I want to find, among 12 crystals that contain antimony, one with a density of 5.962 g/cm³, within 0.060 g/cm³. I compute the candidates one after another with PBE+D3(BJ) in the unnamed plane-wave code. For every candidate I already have the mean atomic mass:

| candidate | mean atomic mass (u) |
|---|---|
| AlB2Sb3 (P-6m2) | 68.98 |
| Sb2As2Te3SeS2 (P-1) | 91.93 |
| BiSbTe2Se (R3m) | 132.98 |
| Bi3SbTe3Se3 (R3m) | 136.84 |
| Sr2ZnFe2Sb2O8 (I4/mmm) | 48.25 |
| Sb8Te6Se5S (P1) | 108.33 |
| Bi2Sb4Te9 (Cm) | 136.89 |
| ScSbTeSe2 (R3m) | 90.45 |
| BiSbTe2Se (P2_1/m) | 132.98 |
| ScSbTe2Se (R3m) | 100.18 |
| Sr2CaCu2Sb2O8 (I4/mmm) | 47.59 |
| Sb4Te3S3 (C2/m) | 96.60 |

Among crystals that contain antimony, a higher mean atomic mass has mostly gone with a higher density in earlier results. I let this guide my choice.

The first candidate is ScSbTeSe2, which gives 5.728 g/cm³. The last value is too low. I continue with Sb4Te3S3, whose mean atomic mass of 96.60 u is higher, and get 5.672 g/cm³. The result for Sb4Te3S3 moved away from the target, against the rule of thumb. The mean atomic mass is clearly not all that counts. I continue the search. With the result below the target, I go to a higher mean atomic mass and calculate Sb8Te6Se5S (108.33 u). It gives 6.230 g/cm³. A straight line through the last two results puts the target at a mean atomic mass of about 102.70 u. Among the remaining candidates, ScSbTe2Se comes nearest (100.18 u). It gives 5.997 g/cm³. This is the crystal sought. The search is complete.